Target: a density of 4.535 g/cm³ for TiS (NiAs type), within 0.004 g/cm³. Setting: strain along [1-100] under uniaxial stress. Method: PET-MAD-S 1.6 in UPET. Calculations are available only at -3.6, -2.4, -1.2 and 0 %.

We start at 0 %. This gives 4.449 g/cm³. Because stretching a crystal usually lowers its density, a result that is too low points to -2.4 %. That setting gives 4.508 g/cm³. A straight line through the last two points meets the target near -3.5 %. We take -3.6 %, the nearest setting, which gives 4.537 g/cm³. With 4.537 g/cm³ at -3.6 %, the target of 4.535 g/cm³ is met after three runs.